We want the maximum zone-centre phonon frequency without LO shift of HfTiCN (P4/mmm) to come to 631.20 cm⁻¹, within 2.00 cm⁻¹, and ask which biaxial strain in the (001) plane achieves this. The answer comes from PET-OMat-S calculations in UPET 0.3.1. Only the settings -1, 0, +1 and +2 % are open to calculation, and no values in between can be tried.

Starting at 0 %, we find 610.23 cm⁻¹.

The value is too low, but from one run we cannot tell the direction. So we try -1 %, which gives 631.68 cm⁻¹.

This meets the tolerance, and no further runs are needed.